Problem: among 10 crystals of space group R-3m, find one with an elastic constant C13 within 3.0 GPa of 21.6 GPa. Method: PET-MAD-S 1.6, in UPET, calculating one candidate after another.

For each candidate, the mean nearest-neighbour distance is available from earlier calculations, as listed here.

```
candidate  mean nearest-neighbour distance (Å)
BaCdF4                                   2.379
Al2CS                                    2.200
KYS2                                     2.873
Sr2PBr                                   3.092
TiCu                                     2.700
MgCdSe2                                  2.772
Sc6InN7                                  2.246
Ga2TeS                                   2.739
ScGaP2                                   2.591
Hf2Nb3N5                                 2.206
```

Earlier calculations on crystals of space group R-3m show that the elastic constant C13 mostly decreases as the mean nearest-neighbour distance increases. This rule, which we apply only to crystals of space group R-3m, guides the choice. The first candidate is Sc6InN7, and its elastic constant C13 comes out as 87.9 GPa. We are above the target, so we move to TiCu, with a larger mean nearest-neighbour distance of 2.700 Å. Its result is 99.4 GPa. Here the guide fails, since TiCu moved away from the target. The mean nearest-neighbour distance is only part of the story, so we keep searching. Since the value is too high, we look for a larger mean nearest-neighbour distance. Sr2PBr, at 3.092 Å, gives 20.0 GPa. We have found the crystal we were looking for, which ends the search.